# Screening crystals that contain rubidium for band gap

The search looks among 13 crystals that contain rubidium for one with a band gap of 1.6 eV, within 0.1 eV. Candidates are calculated one by one with PBEsol+D3(BJ) in GPAW 26.7.0. Structures used here come from an earlier relaxation with PBEsol. The mean atomic mass is already known for each candidate:

```
candidate	mean atomic mass (u)
RbTlO (P4/nmm)	101.95
RbNaLi2O2 (Pmn2_1)	25.72
RbLiO (Pnma)	36.14
RbBiS2 (R-3m)	89.64
RbSb2 (cubic Laves)	109.66
Rb4GeS4 (P-43m)	60.30
RbNaO (P4/nmm)	41.49
CsRbSnF6 (P3m1)	50.12
Rb2SnI3Br3 (Fmm2)	101.12
RbAgO (P4/nmm)	69.78
CsRbSnI3Br3 (C2)	106.39
RbKO (P4/nmm)	46.85
Rb8GeSnS8 (F-43m)	62.86
```

The choice among crystals that contain rubidium is guided by earlier results. Within crystals that contain rubidium, a higher mean atomic mass mostly comes with a smaller band gap.

First, RbAgO is calculated: 0.5 eV. The target lies above this value, so RbKO, at a lower mean atomic mass of 46.85 u, is calculated next: 1.5 eV. RbKO meets the target with 1.5 eV, after two runs.